The aim is to find, among 11 crystals of four elements, a crystal whose elastic constant C12 comes to 133 GPa within 7 GPa. The elastic constant C12 of one candidate at a time is calculated with SevenNet-l3i5 in SevenNet 0.13.0. For each candidate, the mean nearest-neighbour distance is already available from earlier calculations and is collected in the table that follows.

| candidate | structure | mean nearest-neighbour distance (Å) |
|---|---|---|
| YAlGa2N4 | P-42m | 1.9942 |
| Cd2BiSbO6 | R3 | 2.1168 |
| In5SbAs3P | R3m | 2.6719 |
| Ti3NbCN3 | P4mm | 2.1192 |
| Ba2TiMnO6 | Fm-3m | 2.1636 |
| Al2Ga4P3N3 | P3m1 | 2.1015 |
| Zn5Hg2SeS6 | R3m | 2.4019 |
| Sr3Hf2NbO9 | P4/mmm | 2.2254 |
| KLaTi2O6 | Fm-3m | 2.1288 |
| Nb3VCN3 | P3m1 | 2.1914 |
| La2SnPbO6 | R-3 | 2.2048 |

Since earlier results for crystals of four elements show that those with a larger mean nearest-neighbour distance mostly have a lower elastic constant C12, the mean nearest-neighbour distance served as a guide in choosing the next candidate. The search begins with La2SnPbO6, and the calculation gives 92 GPa. That result is too low, so the next candidate is a crystal with a smaller mean nearest-neighbour distance: Al2Ga4P3N3, whose mean nearest-neighbour distance is 2.1015 Å. It gives 68 GPa. The result for Al2Ga4P3N3 moved away from the target, against the rule of thumb, which shows that the mean nearest-neighbour distance is not all that matters. The search continues from here. Since the value lies below the target, the search moves to a smaller mean nearest-neighbour distance and takes YAlGa2N4 (1.9942 Å), which yields 133 GPa. This crystal is the one that was looked for, and the search stopped here.